Ba3ZnP2O (P4/mmm): finding the pressure that gives the wanted mean nearest-neighbour distance

At what pressure does the mean nearest-neighbour distance of Ba3ZnP2O (P4/mmm) come to 2.4783 Å within 0.0010 Å? I determined this with HSE06 calculations in the unnamed code. The available runs cover 0, 1.5, 3 and 4.5 GPa and nothing in between.

At 0 GPa the result is 2.4860 Å. With the value too high, I used what is known from physics: pressure usually brings the atoms closer together. That pointed me to 3 GPa, and the run gave 2.4710 Å.

A linear estimate gives about 1.5 GPa. The nearest available setting is 1.5 GPa, and there the value is 2.4790 Å. This lies close enough to the target of 2.4783 Å, and I stopped after three runs.